We ask at which pressure the band gap of LiSiBO4 (I-4) reaches 9.691 eV, within 0.030 eV, and answer this with calculations using mBJ in VASP. A prior relaxation with PBEsol supplies the crystal structures for these calculations. We restrict the runs to 0, 5, 10 and 15 GPa, and no intermediate settings are computed.

The first run, at 10 GPa, gives 9.504 eV. This is too low, and a single run does not show which way to go, so a second run follows at 15 GPa. It gives 9.693 eV. The search ends at 15 GPa, where 9.693 eV meets the target after two runs. From an interpolation between the runs, exactly 9.691 eV falls at about 14.95 GPa.